## Biaxial strain in the (110) plane required for a target volume per atom in FeNi6Pt (P4/mmm)

The question addressed is at which biaxial strain in the (110) plane the volume per atom of FeNi6Pt (P4/mmm) comes to 11.21 Å³, within 0.01 Å³. It is answered with PBEsol calculations in VASP. Only the settings -1, -0.5, 0, +0.5 and +1 % are available for runs.

A value of 11.14 Å³ results from the initial run at 0 %.

The value obtained so far is too low. Since stretching a crystal usually gives it more volume, +0.5 % was run next, and 11.21 Å³ was obtained.

The tolerance is met, and the search is concluded after two runs.